Among 10 crystals of space group Pm-3m, I am looking for one with a mean nearest-neighbour distance of 2.131 Å, within 0.040 Å. I calculate the mean nearest-neighbour distance one candidate at a time with LDA in Quantum ESPRESSO 7.5. The following table lists the known mean atomic mass for each candidate.

```
candidate  mean atomic mass (u)
Sc3InN                       53
Ca4Se3O                      52
La4Te3S                     121
Li4IBr3                      49
Mn3ZnN                       49
La4AsP3                      90
ScTi3N4                      31
YRh3B                        82
La4As3P                     101
LaSc3As4                     72
```

For crystals of space group Pm-3m, the mean nearest-neighbour distance is mostly larger where the mean atomic mass is higher, according to earlier results. This guided my choice. First I calculated YRh3B, and the mean nearest-neighbour distance is 2.231 Å. Above target, so the next candidate is LaSc3As4, with a lower mean atomic mass of 72 u. It gives 2.789 Å. The rule of thumb failed for LaSc3As4, whose result moved away from the target. The mean atomic mass alone does not settle it, so the search continues. Since the result is too high, I moved to ScTi3N4, whose mean atomic mass is lower at 31 u. The result is 2.116 Å. This is the crystal I was looking for, so the search ends after three runs.